The aim is to find which of 8 crystals that contain zirconium has a maximum zone-centre phonon frequency without LO shift of 630 cm⁻¹ to within 10 cm⁻¹. Candidates are taken one at a time and calculated with PBEsol in the unnamed plane-wave code. From earlier calculations, the mean nearest-neighbour distance of each candidate is already known. The values are listed below.

```
candidate          mean nearest-neighbour distance (Å)
BaZr2SnO6 (I-42m)                               2.2075
ZrTa2NbSi2 (Fmm2)                               2.6235
ZrNb2C (P6_3/mmc)                               2.4084
ZrSiN2 (P4/mmm)                                 2.2233
ZrTiSi (P-62m)                                  2.6483
ZrHfTi2N4 (Pmm2)                                2.1669
La2ZrPbO6 (R-3)                                 2.1908
Zr2TaSbN4 (P-6m2)                               2.2370
```

In crystals that contain zirconium, as earlier results show, the maximum zone-centre phonon frequency without LO shift mostly decreases as the mean nearest-neighbour distance becomes larger. This served as our guide in the search.

Our first candidate, BaZr2SnO6, gives a maximum zone-centre phonon frequency without LO shift of 777 cm⁻¹. Too high, so we move to a larger mean nearest-neighbour distance. The candidate ZrNb2C has 2.4084 Å and gives 635 cm⁻¹. This is the crystal we were looking for, so the search ends here.